The question here concerns InAs (wurtzite): what biaxial strain in the (10-10) plane brings its mean nearest-neighbour distance to 2.6461 Å, give or take 0.0008 Å? Calculations with r2SCAN, carried out in VASP, provide the answer. In answering it, we can draw only on calculations at -0.8, 0, +0.8 and +1.6 %, the settings at which runs are possible.

At 0 %, the initial run gives a value of 2.6431 Å. The result up to this point is too low. It is known that stretching a crystal usually moves its atoms apart, so the setting has to be shifted accordingly, and with +0.8 % the calculation gives 2.6463 Å.

Since this is within the tolerance, no further runs are needed, and the search ends after two runs. An interpolation between the runs places the setting for exactly 2.6461 Å at about +0.750 %.